To see where the mean nearest-neighbour distance of Ga3InSeS3 (P3m1) comes to 2.3837 Å within 0.0030 Å, I varied the share of In replaced by Al and calculated each case with MACE-MPA-0+D3(BJ) in MACE 0.3.16. I can't choose the setting freely. The runs can be done at 0, 33.3, 66.7 and 100 % and at no other values.

Starting at 66.7 %, I got a value of 2.3721 Å.

The result fell short of the target. I needed a second point to find the direction, so I tried 100 %. That gave 2.3628 Å.

A straight line through the last two runs reaches the target at about 25 %. The nearest setting I could use was 33.3 %, and it gave 2.3840 Å.

That falls within the tolerance, so I did not need further runs. It took three runs in all.